The target is a mean nearest-neighbour distance of 1.983 Å for ScGaO3 (P6_3/mmc), with a tolerance of 0.002 Å. The setting varied is biaxial strain in the (11-20) plane. Each run is a PBEsol calculation in the unnamed code. The settings that can be computed are -2.4, -1.2, 0, +1.2 and +2.4 %.

At +1.2 %, the first result is 1.974 Å. A value that is too low calls for a change of setting. It is known that stretching a crystal usually moves its atoms apart. This points to +2.4 %. With +2.4 %, the value is 1.982 Å. This lies close enough to the target of 1.983 Å. The search stops after two runs.